Finding the thickness of a film with (100) faces that gives Si3GeC2 (I-4m2) a target surface energy

Here we search for the thickness of a film with (100) faces that brings the surface energy of Si3GeC2 (I-4m2) to 1.33 J/m² within 0.01 J/m², using r2SCAN in GPAW 26.7.0. Only 4.9, 6.5, 8.1 and 9.7 Å can be chosen as settings for a run.

We start at 6.5 Å and obtain 1.36 J/m². That is too high, and from a single run we cannot tell which way to go. A second run at 9.7 Å gives 1.16 J/m². We now know the target falls between the results at 6.5 Å and 9.7 Å. At 8.1 Å, a setting between them, we get 1.34 J/m². This matches the target of 1.33 J/m² within the tolerance, so the search stops after three runs.